We sought the share of N replaced by C at which the lattice parameter c of CaN2 (I4/mmm) reaches 5.9954 Å to within 0.0030 Å, using PBE calculations in VASP. Runs are available at 0, 6.25, 10 and 25 % and at no other settings.

The search started at 10 %, where the value obtained was 6.0057 Å. The result lies above the target. To establish the trend, a second point was calculated at 6.25 %, giving 5.9972 Å. With this value inside the tolerance, the search was concluded.